At which pressure does the density of HfTaNb2N4 (P2/m) reach 11.75 g/cm³, within 0.02 g/cm³? We answer this with PBEsol calculations in SIESTA. Calculations are available only at 0, 2.5, 5 and 10 GPa.

The search begins at 0 GPa, with a result of 11.57 g/cm³. The value obtained so far is too low. It is known that pressure raises the density, so the search moves to 5 GPa and obtains 11.75 g/cm³. This lies within the tolerance, and the search ends after two runs.